This search covers 10 films that contain aluminium. The goal is an electron affinity of 4.2 eV, within 0.1 eV. Each candidate is calculated in turn with PBE in VASP.

Each candidate has a known band gap from previous calculations. The table shows these values.

| candidate | crystal structure | film | band gap (eV) |
|---|---|---|---|
| Al3GaAs3P(11-20) | R3m | 4.0 Å | 1.9 |
| Al4SbAsP2(010) | Cm | 10.1 Å | 0.7 |
| Al3AsP2(11-20) | P3m1 | 9.9 Å | 0.9 |
| GaAlN2(11-20) | R3m | 7.9 Å | 1.8 |
| AlGa2As3(11-20) | P3m1 | 10.2 Å | 0.8 |
| AlCuS2(110) | I-42d | 5.7 Å | 1.1 |
| YScAlInN4(010) | Cm | 7.0 Å | 1.4 |
| AlInCu2O4(010) | C2/m | 6.2 Å | 0.4 |
| AlGaAg2O4(11-20) | P-3m1 | 4.5 Å | 1.2 |
| AlInSbAs(11-20) | R3m | 6.6 Å | 0.4 |

Earlier results for films that contain aluminium show a trend. Those with a larger band gap mostly have a smaller electron affinity. This trend guides the choice of candidates.

1. The first candidate is AlCuS2(110). Its electron affinity comes out as 4.6 eV.
2. The value is too high. The next crystal, YScAlInN4(010), has a larger band gap of 1.4 eV. The result is 2.8 eV.
3. A straight line through the last two results puts the target at a band gap of about 1.2 eV. Of the crystals left, AlGaAg2O4(11-20) comes nearest, with 1.2 eV. It gives 4.2 eV.

This crystal meets the target. No further candidates were checked.